Finding the biaxial strain in the (110) plane that gives Ba2SnO4 (I4/mmm) a chosen in-plane stress

Which biaxial strain in the (110) plane gives Ba2SnO4 (I4/mmm) an in-plane stress of 2.991 GPa, within 0.600 GPa? To find out, we calculate the in-plane stress with MACE-MPA-0 in MACE at several settings. The choice is restricted to -3, -1.5, +1.5 and +3 %, since these are the only settings at which a run can be made.

The search opens with a run at −3 %, which gives −6.963 GPa. So far the value is too low. Physics gives a clear hint here: more stretching needs more tensile stress. Following that hint, we move to −1.5 % and obtain −3.274 GPa. A straight line through the last two runs reaches the target at about +1.0 %. The nearest setting available is +1.5 %, which gives 2.753 GPa. That is close enough to the target of 2.991 GPa, so we stop.